Finding the biaxial strain in the (001) plane that gives AlInSbP (Pmm2) a target volume per atom

At which biaxial strain in the (001) plane does the volume per atom of AlInSbP (Pmm2) reach 27.41 Å³, within 0.06 Å³? Calculations with PBE in VASP 6.6.1 answer this. Only the settings -2, -1, 0, +1 and +2 % are available for runs.

A first run at +1 % yields 28.23 Å³. With the value too high, the search moves toward 0 % because stretching a crystal usually gives it more volume. That run gives 27.96 Å³.

The last two runs give a linear estimate of about −2.0 %, so the next run is at −2 %, the nearest available setting. It gives 27.39 Å³. This is within the tolerance, so the search ends.

All runs from the steps above are collected here in the order of execution.

```
strain (%),volume per atom (Å³)
1,28.23
0,27.96
-2,27.39
```